Finding the biaxial strain in the (001) plane that gives ScNbPb2O6 (Amm2) a target in-plane stress

For ScNbPb2O6 (Amm2) we ask which biaxial strain in the (001) plane gives an in-plane stress of −5.08 GPa within 0.50 GPa. The answer comes from a series of MACE-MPA-0 calculations carried out in MACE. The available settings are -2, -1, +1 and +2 %, and no others can be used for a run.

The first run, at −1 %, gives −2.40 GPa.

The value so far is too high. Since more stretching needs more tensile stress, the next run uses −2 %, which gives −4.94 GPa. Since this lies within the tolerance, we stop here.